Calculations with r2SCAN, carried out in VASP 6.6.1, are used to find the biaxial strain in the (001) plane that brings the Fermi velocity of HfN (rock salt) to 11.41 ×10⁵ m/s, within 0.03 ×10⁵ m/s. Runs exist for -3, -1.5, 0, +1.5 and +3 % only.

Starting at +3 % yields 10.79 ×10⁵ m/s.

Too low a value at the very first setting, which lies at one end of the range, leaves settings on one side only. Of these, 0 % is tried next and gives 11.21 ×10⁵ m/s.

Drawing a straight line through the two latest results puts the target near -1.4 %. At -1.5 %, the nearest setting, the result is 11.34 ×10⁵ m/s.

The last two runs, joined by a straight line, point to roughly -2.3 %. -3 % is the closest setting available and yields 11.42 ×10⁵ m/s.

Here the result is close enough to 11.41 ×10⁵ m/s to fall within the tolerance, which ends the search.

The table below gives every run in the sequence in which it was performed.

| strain (%) | mean Fermi velocity (×10⁵ m/s) |
|---|---|
| 3 | 10.79 |
| 0 | 11.21 |
| -1.5 | 11.34 |
| -3 | 11.42 |